For SiC (zinc blende), which shear strain between [110] and [001] gives a minimum direct gap of 5.442 eV, within 0.020 eV? Each run is an mBJ calculation in VASP. The crystal structures were relaxed beforehand with a different method, HSE06. The set of possible settings is fixed. It consists of 0, +1.5, +3 and +4.5 %.

At 0 %, the first run gives 5.537 eV.

The first run used a setting at one end of the range. Its result was too high. Only settings on one side remain. The next run uses +1.5 % and gives 5.438 eV.

This lies within the tolerance. The search ends.